### A search of crystals that contain selenium for a given band gap

Among 13 crystals that contain selenium, one with a band gap of 0.660 eV, within 0.060 eV, is sought. Calculations use rev-vdW-DF2 in VASP, one candidate per run. Before the calculations, each structure was relaxed with PBEsol. Candidates and their mean atomic mass, known beforehand:

| candidate | mean atomic mass (u) |
|---|---|
| ZnSe (wurtzite) | 72 |
| Na2H6SeSO10 (P1) | 16 |
| Bi8Te3SeO8 (C2/m) | 113 |
| Cr3Ag2TeSe6 (P-62m) | 81 |
| CuSe (P6_3/mmc) | 71 |
| Ag2H6SeSO10 (P1) | 25 |
| Pb2TeSe (P4/mmm) | 155 |
| GeSnSe2 (P4/mmm) | 87 |
| InGe2Sb3Se8 (C222) | 90 |
| AlGaSe3 (Cm) | 67 |
| Pb2SeS (R-3m) | 131 |
| ZnPbSe2 (R3m) | 108 |
| Ge4Sn2Te3Se3 (Cm) | 96 |

For crystals that contain selenium, earlier results link a higher mean atomic mass to a smaller band gap in most cases. This trend guides which candidate comes next.

1. First run: Ag2H6SeSO10, giving 1.561 eV.
2. The value is too high. AlGaSe3, whose mean atomic mass is higher at 67 u, gives 0.695 eV.

That meets the target within the tolerance. This crystal is the one sought, and the search ends here.